# GeSe (rock salt): the pressure required for a specified density

Calculations with PBEsol in GPAW were used to establish the pressure at which GeSe (rock salt) attained a density of 6.27 g/cm³, with a tolerance of 0.02 g/cm³. The grid of settings comprised 0, 1.5, 3, 4.5 and 6 GPa only.

Starting at 6 GPa, we obtained 6.33 g/cm³. The result was too high. It is known that pressure raises the density. The search therefore moved to 3 GPa, and this run gave 6.12 g/cm³.

A linear estimate from the last two runs placed the target near 5.1 GPa, so the next run was made at 4.5 GPa, the closest available setting. It gave 6.23 g/cm³. The settings 4.5 GPa and 6 GPa are neighbours, and the target of 6.27 g/cm³ lay between their results. Neither result fell within the tolerance, so the search ended without a match. The closest was 4.5 GPa at 6.23 g/cm³. A linear estimate between the two put the target near 5.1 GPa.